Using Quantum ESPRESSO 7.5 at the PBEsol level, we search for the pressure at which the lattice parameter a of AlAs (zinc blende) equals 5.6421 Å within 0.0070 Å. The available runs are restricted to settings of 0, 1.5, 3, 4.5 and 6 GPa.

The first run, at 0 GPa, gives 5.6795 Å. The value obtained so far is too high. Since pressure usually shortens the lattice parameters, the next run used 1.5 GPa, which gave 5.6420 Å. With this result inside the tolerance, the search is complete after two runs in total.